Out of 12 crystals of space group P-4m2, I looked for one with a minimum direct gap of 1.36 eV, within 0.09 eV. Each candidate was calculated in turn using r2SCAN in VASP 6.6.1. The geometries come from an earlier relaxation with PBE. The following table lists the known mean atomic mass of each candidate.

```
candidate     mean atomic mass (u)
Cd2TeS                          96
HgZnTe2                        130
YNbS2O2                         46
Zr3GeO8                         40
Zr2HfTiO8                       45
ZrTiS4                          45
GaAlN2                          31
Zr2HfTiSe8                      87
AlGa2InSb4                      96
Cs2Sn2Br3Cl3                    85
Zr2HfTiS8                       55
Cu3Ag3N2                        68
```

Earlier results for crystals of space group P-4m2 show that those with a higher mean atomic mass mostly have a smaller minimum direct gap, and this was used to guide the choice of candidates.

The search started with Cd2TeS, giving a minimum direct gap of 0.86 eV.

Since the result is too low, I moved to Zr2HfTiSe8, whose mean atomic mass is lower at 87 u, and this gives 0.37 eV.

Contrary to the rule of thumb, Zr2HfTiSe8 is further from the target, so other factors besides the mean atomic mass must play a part. The search continues. Since the result is too low, I moved to Zr2HfTiS8, whose mean atomic mass is lower at 55 u, and this gives 0.60 eV.

The result falls short of the target, so GaAlN2 was chosen for its lower mean atomic mass (31 u). It gives 3.15 eV.

The last two results give a linear estimate of about 48 u for the mean atomic mass. Among those left, YNbS2O2 comes nearest at 46 u, and its result is 0.40 eV.

Based on a straight line through the last two results, the mean atomic mass needed is about 41 u. The closest remaining candidate is Zr3GeO8 (40 u), giving 1.36 eV.

This lies close enough to the target of 1.36 eV, so the search ended with this crystal after six runs.